Picking a crystal by its volume per atom from crystals that contain phosphorus

Which of these 8 crystals that contain phosphorus has a volume per atom of 14.471 Å³, within 0.200 Å³? We calculate the volume per atom for one candidate at a time, using LDA in CP2K.

Before we start, the table shows the known mean atomic mass of every candidate.

```
candidate,structure,mean atomic mass (u)
AlGa2B3P3N3,P-62m,27.82
AlGa2SbP2,P3m1,58.36
Al5Sb2As2P,Cm,55.92
Ga3AsPN,P3m1,54.85
Al3GaAs3P,Pmm2,50.80
Ga3In2P5,R3m,59.37
Mn2FeP6C6,P-31m,28.24
Ga4AsP3,P3m1,55.84
```

Earlier results for crystals that contain phosphorus show that those with a higher mean atomic mass mostly have a larger volume per atom. We use this to guide our choice. We start with Al3GaAs3P. Its volume per atom comes out as 21.665 Å³. That is too high, so next we try a crystal with a lower mean atomic mass: AlGa2B3P3N3, whose mean atomic mass is 27.82 u. It gives 14.452 Å³. This is the one we were after, with the target of 14.471 Å³ met, and the search ends after two runs.